r2SCAN calculations with the unnamed code locate the share of P replaced by As giving Al3InP4 (I-42m) a density of 3.67 g/cm³ (tolerance 0.06 g/cm³). The accessible settings are restricted to 0, 25, 50, 75 and 100 %.

The first run, at 75 %, gives 3.99 g/cm³. This is too high, and one run does not show the direction, so a second run follows at 50 %. It gives 3.70 g/cm³. This meets the target of 3.67 g/cm³ within tolerance, ending the search after two runs.